## Matching a desired formation energy within a set of crystals of space group I4/mmm

Among 11 crystals of space group I4/mmm, I looked for one with a formation energy of -2.909 eV/atom within 0.100 eV/atom, calculating the formation energy with MACE-MPA-0 in MACE for one candidate at a time.

From earlier calculations, I compiled the mean nearest-neighbour distance of all candidates, as listed below.

| candidate | mean nearest-neighbour distance (Å) |
|---|---|
| Ta2Al3 | 2.818 |
| ZrTi2N3 | 2.090 |
| SrLi2Ta2O7 | 2.057 |
| YSc2GaN4 | 2.190 |
| CoIrRu2 | 2.655 |
| Ce2TeO2 | 2.579 |
| SrRu2As2 | 2.631 |
| Al3Cu | 2.764 |
| Nb8Sn | 2.846 |
| Sr3Hf2O7 | 2.201 |
| TiTaGe | 2.663 |

I chose candidates using a trend seen in earlier results for crystals of space group I4/mmm: those with a larger mean nearest-neighbour distance mostly also have a higher formation energy.

1. I began with Nb8Sn and found a formation energy of -0.048 eV/atom.
2. This is too high, so I turned to a crystal with a smaller mean nearest-neighbour distance: YSc2GaN4, whose mean nearest-neighbour distance is 2.190 Å. It gave -1.314 eV/atom.
3. The result lies above the target, which calls for a smaller mean nearest-neighbour distance. I took SrLi2Ta2O7, at 2.057 Å, and its calculation gave -2.961 eV/atom.

With this result inside the tolerance, I identified this crystal as the one sought.